At which biaxial strain in the (001) plane does the band gap of ScGa3O6 (Cm) come to 2.617 eV, to within 0.010 eV? This question is addressed through LDA calculations carried out in CP2K. Prior to these calculations, the crystal structures had been relaxed with r2SCAN. The available settings are limited to 0, +1, +2 and +3 %, and calculations at intermediate values are not possible.

The initial run was made at 0 % and produced 2.656 eV. The first run used the setting at one end of the range, and its value came out too high. That leaves only the settings on one side, so +2 % is tried next. It gives 2.517 eV. A straight line through the last two runs reaches the target at about +0.6 %. The nearest available setting is +1 %, which gave 2.618 eV. This value agrees with the target of 2.617 eV within the tolerance, and the search ends here.